### Screening films with (001) faces by ionisation energy

The search asks which of 11 films with (001) faces has an ionisation energy of 4.353 eV, within 0.100 eV. The ionisation energy is calculated with PBEsol in VASP 6.6.1, one candidate at a time. The crystal structures used here had already been relaxed with PBE before these calculations were run.

Values of the band gap for all candidates, taken from earlier calculations, appear in the following table.

| candidate | crystal structure | film | band gap (eV) |
|---|---|---|---|
| MgTi2O5(001) | Cmcm | 15.2 Å | 2.10 |
| Si(001) | Cmcm | 19.1 Å, H-capped | 0.45 |
| HfTiO4(001) | P2/c | 10.2 Å | 2.76 |
| KBr(001) | rock salt | 6.7 Å | 4.33 |
| SiGe4(001) | C2/m | 16.5 Å, H-capped | 0.76 |
| YNbO4(001) | P2/c | 10.6 Å | 3.49 |
| In2WO6(001) | P4_2/mnm | 19.3 Å | 1.24 |
| AlGaS3(001) | C2/m | 20.6 Å | 1.31 |
| GeTe(001) | Pnma | 4.3 Å | 0.59 |
| ScNbO4(001) | I4_1/a | 10.6 Å | 3.26 |
| HfGeO4(001) | I4_1/a | 10.6 Å | 3.40 |

Among films with (001) faces, earlier results indicate that a larger band gap mostly goes with a higher ionisation energy, so the search was steered by the band gap of each candidate.

The search begins with HfTiO4(001), and the calculation gives 6.817 eV. The result is too high. A crystal with a smaller band gap is chosen next, namely GeTe(001), with 0.59 eV, and the calculation gives 4.628 eV. Being above the target, this calls for a smaller band gap. The next candidate is therefore Si(001), whose band gap of 0.45 eV leads to 4.380 eV. This crystal is therefore the one the search was looking for, found after three runs.